At what biaxial strain in the (010) plane does the band gap of Bi3SbTe4Se2 (Pm) come to 0.51 eV, within 0.02 eV? To answer this, we carried out HSE06+D3 calculations with VASP. Runs could be performed only at -2, -1, 0, +1 and +2 %.

A first run at 0 % gives 0.57 eV. The value is above the target. Since one run alone cannot tell us which way to go, we tried −2 % next and obtained 0.40 eV.

Fitting a straight line to the last two points gives an estimate of about −0.7 %. The next run is at the nearest available setting, −1 %, and gives 0.50 eV. That result lies within the tolerance, so the search stops after three runs.

The following table gives the complete list of runs, kept in the order in which they were done.

```
strain (%)  band gap (eV)
0                    0.57
−2                   0.40
−1                   0.50
```